The question here is at which biaxial strain in the (001) plane the density of ThCu2Sn2 (P4/nmm) reaches 9.793 g/cm³, within 0.010 g/cm³. Calculations with PBEsol in the unnamed plane-wave code are used to answer it. Only the settings -2, -1, 0, +1 and +2 % can be used for the calculations.

A first run at +1 % gives 9.731 g/cm³.

The value so far is too low. Since stretching a crystal usually lowers its density, the next run moves to 0 %, which gives 9.788 g/cm³.

This meets the tolerance, and no further runs are needed.